To find a crystal with an effective hole mass of 1.23 mₑ (tolerance 0.06 mₑ) among 8 crystals of space group Amm2, we calculated candidates individually with PBEsol in GPAW. Values of the band gap from earlier calculations are available for all candidates and are collected in the table below.

```
candidate   band gap (eV)
KYSn2O6              1.53
Si15Ge               0.43
Zr3SnO8              3.01
ZrTiPb2S6            0.44
BaTi2SnO6            1.62
ZrHf2Pb3O9           2.55
Mg2Cd2SeS3           1.61
Si7Ge                0.38
```

For crystals of space group Amm2, earlier results indicate that the effective hole mass is mostly larger where the band gap is larger. This served as a guide in the search.

For Si15Ge, the first candidate, the calculated effective hole mass is 0.21 mₑ. Being too low, the value calls for a larger band gap. For BaTi2SnO6, with 1.62 eV, the result is 2.21 mₑ. With the value above the target, we turned to ZrTiPb2S6, whose band gap is smaller at 0.44 eV, giving 0.60 mₑ. With the value below the target, we turned to KYSn2O6, whose band gap is larger at 1.53 eV, giving 1.60 mₑ. With the results in hand and the search rule applied, the wanted crystal is expected to have a band gap between 0.44 eV and 1.53 eV. Among the candidates not yet tried, none lies in that range, and the search therefore ends here. The closest value was found for KYSn2O6, namely 1.60 mₑ.